## Target band gap in films with (110) faces that contain oxygen

Which of 12 films with (110) faces that contain oxygen has a band gap of 4.3 eV, within 0.2 eV? We calculate the band gap for one candidate at a time with PBE in VASP. Earlier calculations give the mean nearest-neighbour distance of every candidate. The values are listed below.

```
candidate      crystal structure                    film  mean nearest-neighbour distance (Å)
HfTiO4(110)             I4_1/amd                   4.8 Å                                 1.89
Zn3SO2(110)               Cmc2_1                   5.2 Å                                 1.99
LiBO2(110)                 I-42d                   6.0 Å                                 1.54
Mg2SO(110)                P4/mmm                   4.9 Å                                 2.20
Li2O(110)           antifluorite                  11.5 Å                                 1.97
Y2Si2SO6(110)                  –  11 Å, S at the surface                                 1.78
BiVO4(110)              I4_1/amd                  10.5 Å                                 1.82
Ba2YNbO6(110)              Fm-3m                   6.0 Å                                 2.12
MnO(110)               rock salt                   4.7 Å                                 2.12
NbNO(110)                 I4_1md                   4.2 Å                                 1.88
FeSbO4(110)               I4_1md                   9.4 Å                                 1.92
Y2Si2O7(110)                C2/m                  16.3 Å                                 1.75
```

The choice follows a trend seen in earlier results for films with (110) faces that contain oxygen. When the mean nearest-neighbour distance is larger, the band gap is mostly smaller. The search begins with NbNO(110), which gives 1.1 eV. Below the target, so we move to a smaller mean nearest-neighbour distance. LiBO2(110) has 1.54 Å and gives 5.4 eV. The result is above the target. Next is Y2Si2O7(110), whose mean nearest-neighbour distance is larger, at 1.75 Å. It gives 4.2 eV. This is the one that was looked for. The search stops after three runs.